The minimum direct gap of Si (diamond) should come to 5.97 eV, give or take 0.04 eV. We vary the shear strain between [110] and [001] and compute the minimum direct gap with CAM-B3LYP in VASP 6.6.1. Calculations exist for 0, +1.8, +3.6 and +5.4 % and for no other settings.

Starting at 0 % yields 6.21 eV. The first run used an end setting and gave a value that was too high. Only settings on one side remain. The next is +3.6 %, which gives 5.75 eV. The linear estimate is about +1.9 %. We use +1.8 %, the nearest setting, and obtain 6.00 eV. This is within the tolerance, so the search ends.